This search covers 10 sheets that contain bromine. The goal is a band gap of 1.950 eV, within 0.100 eV. Candidates are calculated one at a time with r2SCAN+D3(BJ) in VASP.

Previous calculations provide the mean nearest-neighbour distance for all candidates. They are listed in the following table.

| candidate | form | mean nearest-neighbour distance (Å) |
|---|---|---|
| BiBrO | 2 layers | 2.610 |
| ZnCdBr2Cl2 | 2 layers | 2.553 |
| CdBr2 | 5 layers | 2.787 |
| TiPBr | single layer | 2.495 |
| IrBr3 | 2 layers | 2.496 |
| Bi2BrClO2 | 2 layers | 2.584 |
| Lu2CIBrN | single layer | 2.147 |
| SbBr3 | 3 layers | 2.611 |
| WAsBr | 2 layers | 2.575 |
| TiBrO | 2 layers | 2.210 |

We know something about sheets that contain bromine from earlier results. Their mean nearest-neighbour distance and band gap mostly rise together. So a candidate with a larger mean nearest-neighbour distance likely has a larger band gap.

First comes TiBrO. The calculated band gap is 0.000 eV.

Too low. We move to a larger mean nearest-neighbour distance and choose TiPBr (2.495 Å). The result is 1.600 eV.

Draw a straight line through the last two points. It meets the target at a mean nearest-neighbour distance of about 2.557 Å. We take ZnCdBr2Cl2, with 2.553 Å, which gives 4.001 eV.

The last two results give a linear estimate. The target should lie at a mean nearest-neighbour distance of about 2.503 Å. Among those left, IrBr3 is closest at 2.496 Å. It yields 1.934 eV.

The value agrees with 1.950 eV within the tolerance. So this crystal is the one we wanted.